Among 11 crystals of space group R-3m that contain germanium, a crystal with a density of states near the Fermi level of 0.531 states/eV per atom, within 0.020 states/eV per atom, is sought. Each density of states near the Fermi level comes from a PBE calculation in GPAW, done one candidate after another.

Values of the volume per atom from earlier calculations are collected below for all candidates.

```
candidate   volume per atom (Å³)
TiTaGe2                    17.81
CaLi4CdGe2                 18.07
TaNbGe2                    18.18
NiRuGe4                    16.58
TiVGe2                     16.63
ZrTaGe2                    19.26
TaVGe2                     17.15
CaGe2                      24.55
In2AuPtGe2                 22.03
TiNbGe2                    17.78
ZrTiGe2                    18.97
```

The choice is guided by earlier results for crystals of space group R-3m that contain germanium: those with a larger volume per atom mostly have a lower density of states near the Fermi level.

ZrTiGe2 is the first candidate. Its density of states near the Fermi level is 0.270 states/eV per atom. Too low. Next comes NiRuGe4, whose volume per atom is smaller at 16.58 Å³, and it gives 0.517 states/eV per atom. Here the result falls within the tolerance, identifying this crystal as the one looked for.